## The transverse speed of sound of crystals of space group Cm and a search for a set value

Which of 12 crystals of space group Cm has a transverse speed of sound of 1.50 km/s, within 0.04 km/s? The transverse speed of sound is calculated with SevenNet-l3i5+D3(BJ) in SevenNet 0.13.0, one candidate at a time. The mean nearest-neighbour distance of every candidate is already known from earlier calculations. The table lists these values.

```
candidate    mean nearest-neighbour distance (Å)
Mg3Zn2CdTe6                                 2.72
HfIn2SiO7                                   1.84
AlGa4As4P                                   2.41
GaIn5As6                                    2.59
GaIn5Sb6                                    2.77
AlInO3                                      1.90
AlInS3                                      2.37
AlInSe3                                     2.51
HfTi2Pb3O9                                  2.03
Mg4ZnCdTe6                                  2.74
SnSiO3                                      1.80
Al3In5As4P4                                 2.47
```

For crystals of space group Cm, earlier results link mean nearest-neighbour distance and transverse speed of sound: where the mean nearest-neighbour distance is larger, the transverse speed of sound is mostly lower. This trend guides the choice.

1. The first candidate is Al3In5As4P4, with a transverse speed of sound of 2.58 km/s.
2. This is too high, so the next candidate has a larger mean nearest-neighbour distance: Mg4ZnCdTe6, at 2.74 Å. It gives 1.62 km/s.
3. Linear estimate for the mean nearest-neighbour distance: about 2.77 Å. The nearest remaining candidate, GaIn5Sb6 at 2.77 Å, gives 1.48 km/s.

Its value matches the target of 1.50 km/s within the tolerance, so this is the crystal we were looking for.